The search seeks, among 10 crystals of two elements, one with a transverse speed of sound of 2.1 km/s to within 0.1 km/s, calculating each candidate in turn with PBEsol in VASP. The table lists the mean nearest-neighbour distance of each candidate as obtained in earlier calculations.

| candidate | structure | mean nearest-neighbour distance (Å) |
|---|---|---|
| In3Ir2 | P-3m1 | 2.72 |
| Sr2Pb | Pnma | 3.38 |
| In2Ru | Fddd | 2.78 |
| VSi2 | P6_422 | 2.47 |
| In2Te5 | I4/m | 2.86 |
| OsS2 | Pnnm | 2.32 |
| TaAg4 | I4/m | 2.82 |
| SiSn2 | I4_1/amd | 2.77 |
| ZnSe | R3m | 2.44 |
| TaRh | P4/mmm | 2.77 |

The choice is guided by earlier results for crystals of two elements, in which the transverse speed of sound is mostly lower where the mean nearest-neighbour distance is larger. The first candidate, OsS2, gives a transverse speed of sound of 3.7 km/s. To lower the result, In3Ir2, with a larger mean nearest-neighbour distance of 2.72 Å, is calculated next: 2.1 km/s. The search ends here, as this crystal fulfils the requirement.